We want to find the strain along [010] under uniaxial stress at which HfO2 (Pca2_1) has a static permittivity of 21.04, within 0.05. The runs are done with PBEsol, using VASP 6.6.1. The calculations are limited to a fixed set of settings, namely -1.6, -0.8, 0, +0.8 and +1.6 %, and no values in between are available.

The first calculation is done at 0 %. It gives 21.36. That is too high, and from one run we cannot tell which way to go. So we try −1.6 % as well, which gives 21.03. This is within the tolerance, and the search is complete after two runs. Between the runs, by interpolation, precisely 21.04 corresponds to about −1.552 %.